The target was a Young's modulus of 266 GPa, within 7 GPa. The candidates were 9 crystals of three elements. I calculated one at a time, with MACE-MPA-0 in MACE 0.3.16.

From earlier calculations, the candidates have the following volumes per atom.

| candidate | structure | volume per atom (Å³) |
|---|---|---|
| Pd2SeO | Fmmm | 16.82 |
| SiGeO4 | I-4m2 | 9.81 |
| Cr3FeSi4 | R3 | 12.21 |
| HfVMn | Imma | 15.21 |
| Si8Ge3C5 | I-4m2 | 13.93 |
| HfTi3Si8 | Imm2 | 14.80 |
| Al3NiAg | R3m | 15.35 |
| NbRuO4 | Cmmm | 11.67 |
| Si2N2O | Imm2 | 12.47 |

I chose by volume per atom. In earlier results for crystals of three elements, crystals with a larger volume per atom mostly have a lower Young's modulus.

I started with Pd2SeO, which gave 52 GPa. That falls short. A crystal with a smaller volume per atom should help, so I ran NbRuO4, whose volume per atom is 11.67 Å³. It gave 161 GPa. Too low. Next was SiGeO4, with a smaller volume per atom of 9.81 Å³. The result was 266 GPa. That matches 266 GPa within the tolerance. This is the one. It took three runs.